Determination of the share of W replaced by Ag at which W (bcc) attains a specified lattice parameter a

Which share of W replaced by Ag gives W (bcc) a lattice parameter a of 3.223 Å, to a tolerance of 0.003 Å? Runs with PBEsol in Quantum ESPRESSO 7.5 settle the question. The settings open to calculation are restricted to 0, 25, 50, 75 and 100 %.

At 50 %, the starting point, the result is 3.177 Å.

The result lies below the target. To learn which way to go, a second calculation is made at 100 %, giving 3.223 Å.

The search concludes at 100 %, where the value of 3.223 Å satisfies the target of 3.223 Å, after two runs.